### Searching point defects in crystals that contain sulfur for a target change in volume per atom

The aim is to find, among 12 point defects in crystals that contain sulfur, one with a change in volume per atom of −2.7 %, to within 0.2 %. Candidates are calculated one after another with PBEsol, using VASP.

The table below collects the distance to the site's neighbours for every candidate, as found in earlier calculations.

| candidate | crystal structure | defect | mean distance to neighbours (Å) |
|---|---|---|---|
| MgCd2S3 | P3m1 | Cl-doped, cell of 24 atoms | 2.712 |
| ScTlS2 | P6_3/mmc | N-doped, cell of 32 atoms | 2.068 |
| ZnGa2S4 | I-4 | Al-doped, cell of 35 atoms | 2.280 |
| Zr2CS | P6_3/mmc | Sc-doped, cell of 32 atoms | 2.317 |
| Fe2S3O12 | R-3 | Al-doped, cell of 34 atoms | 1.890 |
| Mg3ZnS4 | Pm-3m | Ag-doped, cell of 32 atoms | 2.666 |
| MgCu2SiS4 | Pmn2_1 | Sb-doped, cell of 32 atoms | 2.512 |
| Re3MoTe4S4 | R3m | Cl-doped, cell of 24 atoms | 2.390 |
| TiSn3Se4S4 | Cm | P-doped, cell of 24 atoms | 2.388 |
| Al2CdS4 | spinel | Si-doped, cell of 28 atoms | 2.431 |
| Cd3TeSeS | P3m1 | 16.7% P | 2.476 |
| Al2CS | P3m1 | Si-doped, cell of 36 atoms | 1.791 |

In previous results for point defects in crystals that contain sulfur, the change in volume per atom is mostly larger when the distance to the site's neighbours is larger. That trend guides which candidate to try.

Candidate 1 is P-doped TiSn3Se4S4. The calculation gives 3.1 %.

That is above the target, so the next candidate has a smaller distance to the site's neighbours: Al-doped Fe2S3O12, at 1.890 Å. It gives −2.8 %.

This crystal is the one that was looked for, so the search stops here.